**Finding the biaxial strain in the (0001) plane that gives AlN (wurtzite) a wanted volume per atom**

We want the volume per atom of AlN (wurtzite) to be 10.47 Å³, within 0.02 Å³, and vary the biaxial strain in the (0001) plane to get there. The calculations use PBEsol in VASP 6.6.1. Only the following settings can be run: -0.75, 0, +0.75 and +1.5 %.

At +1.5 % the result is 10.67 Å³.

The value so far is too high. Since stretching a crystal usually gives it more volume, the next setting should lie on the side that corrects this, so the next run uses +0.75 %. It gives 10.57 Å³.

The linear estimate from the last two runs is about 0.00 %. The nearest setting that can be used is 0 %. It gives 10.46 Å³.

Since this lies within the tolerance, the setting is accepted and the search ends.